Identifying a crystal with the target minimum direct gap among crystals that contain niobium

Which of 9 crystals that contain niobium has a minimum direct gap of 2.411 eV within 0.070 eV? The minimum direct gap is calculated with PBEsol in Quantum ESPRESSO, one candidate at a time. All crystal structures were relaxed beforehand with PBE. For all candidates, the mean atomic mass is known beforehand and listed below.

\begin{tabular}{lrr}
\hline
candidate & structure & mean atomic mass (u) \\
\hline
LiNbO3 & R3m & 30 \\
NaNbO3 & R3m & 33 \\
KNbO3 & R3m & 36 \\
KNaNb2O6 & R3m & 34 \\
NaNbO2 & P6\_3/mmc & 37 \\
ScNbO4 & Cmmm & 34 \\
TaNbO5 & C2/m & 51 \\
Ba2LaNbO6 & Fm-3m & 60 \\
NbN & I4\_1md & 53 \\
\hline
\end{tabular}

Earlier results for crystals that contain niobium show that those with a higher mean atomic mass mostly have a smaller minimum direct gap, which guides the choice.

NaNbO3 comes first and gives 3.381 eV.

This is too high, so a crystal with a higher mean atomic mass follows: NaNbO2 (37 u), which gives 1.660 eV.

The value falls short of the target, so KNaNb2O6, with a lower mean atomic mass of 34 u, comes next and gives 2.381 eV.

It is thus the crystal sought, identified after three runs.